The aim is to identify which of 11 crystals that contain aluminium has a band gap of 1.7 eV, to within 0.1 eV. The band gap is calculated with LDA in SIESTA, one candidate at a time. For each candidate, the formation energy has been determined in previous calculations, as summarised in the table below.

```
candidate,structure,formation energy (eV/atom)
SrAlS2F,P4/mmm,-2.3760
NaAlSeS,R3m,-1.2400
AlGaO3,R-3,-2.9435
TaAlCoCu,Pmm2,-0.0800
Al3InCd2O8,R-3m,-2.6639
TiCrAlC,P-3m1,-0.5047
Ba2TaAlO6,Fm-3m,-3.5504
TaAlRu2,P4/mmm,-0.6802
Al2In3As3P2,R3m,-0.3232
Al2GaIn2As5,C2,-0.3542
ScAl2GaN4,Cm,-1.7179
```

As earlier results for crystals that contain aluminium show, those with a higher formation energy mostly have a smaller band gap, and this relationship informs the order in which candidates are examined. The first candidate is ScAl2GaN4, with a band gap of 3.3 eV. To lower the result, a candidate with a higher formation energy is selected, namely TiCrAlC (-0.5047 eV/atom). It yields 0.0 eV. The straight line defined by the last two results reaches the target at a formation energy of approximately -1.1297 eV/atom. The next calculation is therefore made for NaAlSeS, whose formation energy of -1.2400 eV/atom is closest, and gives 1.7 eV. As this value is within the tolerance of the target, the search is concluded, and this crystal is the one sought.